At which biaxial strain in the (100) plane does the volume per atom of TaNbMo4P6 (Cm) come to 14.151 Å³, within 0.030 Å³? Calculations with PBEsol in the unnamed code answer this. For this exercise, the available settings are limited to -4.5, -3, -1.5 and 0 %.

The first run, at -1.5 %, gives 14.349 Å³.

So far the result is too high, and it is known that stretching a crystal usually gives it more volume. The search therefore continues with -4.5 % and obtains 13.969 Å³.

Drawing a straight line through the last two results gives an estimate of about -3.1 %. We run at -3 %, the nearest available setting, and get 14.143 Å³.

The target of 14.151 Å³ is now met within the tolerance, and the search is complete.

In the table that follows, the runs described above are given in the same order as they were run.

```
strain (%),volume per atom (Å³)
-1.5,14.349
-4.5,13.969
-3,14.143
```